**Finding the biaxial strain in the (0001) plane that gives Zr3Hf2TaN6 (P3m1) the wanted mean nearest-neighbour distance**

We seek the biaxial strain in the (0001) plane at which Zr3Hf2TaN6 (P3m1) attains a mean nearest-neighbour distance of 2.235 Å to within 0.002 Å, determining it through r2SCAN calculations in VASP. It should be kept in mind that the available settings are limited to -4.5, -3, -1.5 and 0 %.

The first run, at 0 %, gives 2.249 Å. The result so far was too high, and since stretching a crystal usually moves its atoms apart, the next run used −3 %, which gave 2.219 Å. The last two results, joined by a straight line, point to a setting of about −1.4 %. The nearest one, −1.5 %, gives 2.234 Å. The run at −1.5 %, giving 2.234 Å, satisfies the target, and the search ends after three runs.